Finding the biaxial strain in the (001) plane that sets the density of BaHf2PbO6 (P4/mmm)

We ask at which biaxial strain in the (001) plane the density of BaHf2PbO6 (P4/mmm) reaches 9.45 g/cm³, within 0.02 g/cm³. r2SCAN calculations in the unnamed code answer this. Calculations are available only at -2.4, -1.6, -0.8 and 0 %.

The first run, at 0 %, gives 9.23 g/cm³. Because stretching a crystal usually lowers its density, a result that is too low points to -0.8 %. That setting gives 9.34 g/cm³. A linear estimate from the last two runs gives about -1.60 %. We run at -1.6 %, the closest setting, and obtain 9.45 g/cm³. This value is close enough to 9.45 g/cm³. The search is complete after three runs.

All runs described above are listed below in order.

```
strain (%)  density (g/cm³)
0                      9.23
-0.8                   9.34
-1.6                   9.45
```